# Selection from crystals of space group R3m on the basis of maximum zone-centre phonon frequency without LO shift

Which of 11 crystals of space group R3m has a maximum zone-centre phonon frequency without LO shift of 327.3 cm⁻¹, within 10.0 cm⁻¹, was determined by calculating the maximum zone-centre phonon frequency without LO shift of the candidates one by one with LDA in SIESTA. Below, the mean nearest-neighbour distance known from earlier calculations is tabulated for each of the candidates.

```
candidate  mean nearest-neighbour distance (Å)
CuBiPI                                  2.6961
Al2SeS                                  2.3744
In2TeSe                                 2.7282
InCdBiTe                                2.8205
AgBiPI                                  2.7771
AuBiPI                                  2.7841
Ga4TeSe2S                               2.4482
Nb3ReS8                                 2.4046
Ga2SeS                                  2.3878
SnS                                     2.8572
Zn2AsI                                  2.4581
```

For crystals of space group R3m, earlier results indicate that the maximum zone-centre phonon frequency without LO shift is mostly lower when the mean nearest-neighbour distance is larger. This relation was applied in selecting the candidates. Initially, SnS was calculated, and its maximum zone-centre phonon frequency without LO shift was found to be 68.8 cm⁻¹. Since the value fell short of the target, Ga2SeS, with a smaller mean nearest-neighbour distance of 2.3878 Å, was calculated next, yielding 346.2 cm⁻¹. According to a linear estimate, the target corresponded to a mean nearest-neighbour distance of about 2.4198 Å. The next candidate was Nb3ReS8 (2.4046 Å), which gave 407.0 cm⁻¹. The result for Nb3ReS8 moved away from the target, contrary to the rule of thumb, which indicates that the mean nearest-neighbour distance is not the only factor. The search was nevertheless continued. As the value was too high, Zn2AsI was taken next because of its larger mean nearest-neighbour distance of 2.4581 Å. A value of 275.6 cm⁻¹ was obtained. A straight line through the last two results put the target at a mean nearest-neighbour distance of about 2.4371 Å. Of the candidates left, Ga4TeSe2S came nearest, at 2.4482 Å, and gave 321.9 cm⁻¹. Agreement within the tolerance was thereby obtained, and the search among the crystals was ended after five runs.